### Mean nearest-neighbour distance of CaCu5 (P6/mmm) as a function of biaxial strain in the (11-20) plane

Question: at which biaxial strain in the (11-20) plane does the mean nearest-neighbour distance of CaCu5 (P6/mmm) reach 2.576 Å, within 0.001 Å? We answer this with PET-OMat-S calculations in UPET. The list of possible settings is fixed: -0.5, 0, +0.5 and +1 %. Runs at other settings are not possible.

We start at 0 %. The result is 2.573 Å.

The search stands at a value that is too low. It is known that stretching a crystal usually moves its atoms apart. Following that, the next setting is +0.5 %. It gives 2.578 Å.

The search ends without a match. The target, 2.576 Å, falls between the results for the neighbouring settings 0 % and +0.5 %. Both miss it by more than the tolerance. +0.5 % comes closest, at 2.578 Å. Interpolating linearly gives about +0.30 %.